# Mean nearest-neighbour distance of Nb2AlC (P6_3/mmc) as a function of biaxial strain in the (10-10) plane

For Nb2AlC (P6_3/mmc), the mean nearest-neighbour distance should be 2.28 Å, within 0.01 Å. Which biaxial strain in the (10-10) plane gives this? PBEsol calculations in VASP are used to find out. The available settings are -4.5, -3, -1.5 and 0 %, and no others.

Start at 0 %. The result is 2.34 Å. The result is too high. Recall that stretching a crystal usually moves its atoms apart. We therefore try -1.5 % and get 2.32 Å. From the last two runs, a straight line puts the target at about -4.5 %. The nearest setting is -4.5 %. There we get 2.28 Å. The result is close enough to 2.28 Å. The search ends after three runs.

The table gives every run from above, in the order of calculation.

\begin{tabular}{lr}
\hline
strain (\%) & mean nearest-neighbour distance (Å) \\
\hline
0 & 2.34 \\
-1.5 & 2.32 \\
-4.5 & 2.28 \\
\hline
\end{tabular}